The question is at which share of Cs replaced by K the longitudinal speed of sound of CsRbBr2 (P4/mmm) reaches 2.481 km/s. A tolerance of 0.010 km/s is allowed. Calculations with PBE in the unnamed plane-wave code answer it. The search is limited to the settings 0, 33.3, 66.7 and 100 %.

The first run is at 100 %. It gives 2.635 km/s. An extreme setting was tried first. The value there is too high. Only one direction is left open. Setting 33.3 % is run next. It yields 2.425 km/s.

From the last two runs, a straight line gives about 51 %. We take 66.7 %, the nearest setting. It returns 2.488 km/s. The result is close enough to 2.481 km/s. No further run is needed.